### Searching crystals that contain sulfur for a target minimum direct gap

We searched 15 crystals that contain sulfur for one with a minimum direct gap of 1.032 eV, within 0.100 eV. Each candidate was calculated in turn with mBJ in VASP 6.6.1. All structures were first relaxed with r2SCAN. The table lists the mean atomic mass of each candidate, which was already known.

| candidate | mean atomic mass (u) |
|---|---|
| Mg2Hg2SeS3 (P3m1) | 78.1 |
| SnS2 (I-42d) | 60.9 |
| Ag2GePbS4 (Ama2) | 78.0 |
| Mg4Te2SeS (P3m1) | 57.9 |
| Zn5Se2S3 (Cm) | 58.1 |
| Na3SbSeS3 (R3m) | 45.7 |
| Pb7SeS6 (C2/m) | 123.0 |
| Zn3CdSeS3 (R3m) | 60.5 |
| Pb8Se5S3 (C2/m) | 134.3 |
| Ga2CdS4 (spinel) | 54.3 |
| HgS (wurtzite) | 116.3 |
| Sn7Te3Se3S (Cm) | 105.9 |
| Cd6SeS5 (P3m1) | 76.1 |
| Mg3Zn2CdS6 (Pm) | 42.4 |
| LaTlS2 (R-3m) | 101.9 |

We guided the choice by a trend seen in earlier results for crystals that contain sulfur. Those with a higher mean atomic mass mostly show a smaller minimum direct gap.

Na3SbSeS3 was calculated first. It gives 2.647 eV. To lower the result, we chose LaTlS2, whose mean atomic mass is higher (101.9 u). This gives 2.524 eV. The result exceeds the target. Pb8Se5S3, with its higher mean atomic mass of 134.3 u, gives 1.024 eV. This crystal meets the target of 1.032 eV, and the search ends.